To find which of 9 crystals that contain sulfur has an effective hole mass of 0.45 mₑ within 0.01 mₑ, I calculated the candidates one by one with HSE06 in VASP. The structures used here are those obtained from an earlier relaxation with PBEsol.

The minimum direct gap of each candidate is known from earlier calculations and is listed below.

| candidate | minimum direct gap (eV) |
|---|---|
| Ca2Hf2S3O3 (Fmm2) | 2.575 |
| ZnCd3S4 (P-43m) | 2.420 |
| Zn6TeS5 (P31m) | 2.964 |
| In2AgAuS4 (P222_1) | 0.803 |
| Cd4Te2SeS (Cm) | 1.381 |
| MgZn3Se2S2 (Cmm2) | 2.984 |
| Zn4Te2SeS (Cm) | 1.922 |
| Zn3CdSe2S2 (Cmm2) | 2.436 |
| Li2HgSnSe3S (Cm) | 1.881 |

Among crystals that contain sulfur, a larger minimum direct gap has mostly gone with a larger effective hole mass in earlier results, and I chose candidates accordingly.

For the first candidate, In2AgAuS4, the calculation gives 0.30 mₑ. Since the result falls short of the target, the next candidate has a larger minimum direct gap. I took Li2HgSnSe3S (1.881 eV) and obtained 0.46 mₑ. The search therefore ends here, with this crystal as the one sought.